## Finding the thickness of a film with (10-10) faces at which AlAs (wurtzite) reaches a target minimum direct gap

At which thickness of a film with (10-10) faces the minimum direct gap of AlAs (wurtzite) comes to 1.603 eV, within 0.010 eV, is settled here by calculations with LDA in GPAW 26.7.0. Only the settings 3.4, 6.9, 10.3 and 13.8 Å were available for the runs.

With 13.8 Å as the first setting, the result is 1.575 eV. Because the opening run already used the outermost setting and came out too low, the search could move in one direction only. The next run used 10.3 Å, with the result 1.603 eV. With this value inside the tolerance, the search is complete after two runs.